We want the share of Ta replaced by Mo at which TaNb (CsCl type) has a lattice parameter c of 5.5546 Å, within 0.0100 Å. The calculations for this are done with PBEsol in Quantum ESPRESSO. We can only run the calculations at the following settings: 0, 33.3, 66.7 and 100 %. Values in between are not available.

Our first run is at 100 %. It gives 5.5094 Å.

Here is what we know so far: the first run used the end of the range, and its value is too low. The remaining settings all lie on one side of it. Trying 33.3 % next, we get 5.5827 Å.

Following a straight line through the last two runs, the target should be at about 59 %. So we try 66.7 %, the nearest available setting, and get 5.5294 Å.

No setting hits the target of 5.5546 Å. It falls between the results for 33.3 % and 66.7 %, which sit next to each other, yet both miss by more than the tolerance. The nearest result comes from 66.7 %: 5.5294 Å. Drawing a straight line between the two gives an estimate of about 51 %.